**Search for a target effective hole mass among crystals of space group I-4m2**

The aim is to find, among 8 crystals of space group I-4m2, a crystal whose effective hole mass equals 0.254 mₑ to within 0.050 mₑ. Candidates are evaluated successively by r2SCAN calculations with VASP. The geometries used here were obtained from an earlier relaxation with PBEsol. Earlier calculations provide the minimum direct gap for every candidate, as summarised in the following table.

| candidate | minimum direct gap (eV) |
|---|---|
| Al3Ga4SbAs6 | 1.2 |
| ZrHfSi2O8 | 5.7 |
| ZrHfSi2Se8 | 1.3 |
| Al3Ga2In2P7 | 1.9 |
| Si9Ge | 0.7 |
| YSc2InN4 | 1.2 |
| LaV2BiO8 | 3.6 |
| ZrHfSi2S8 | 2.2 |

The choice of the next candidate is informed by earlier results for crystals of space group I-4m2, in which the effective hole mass tends to be larger where the minimum direct gap is larger. Calculation of the effective hole mass of YSc2InN4, the first candidate, gives 0.426 mₑ. The value lies above the target. The next candidate, Si9Ge, has a smaller minimum direct gap of 0.7 eV and gives 0.209 mₑ. This crystal is therefore the one sought, and the search ends after two runs.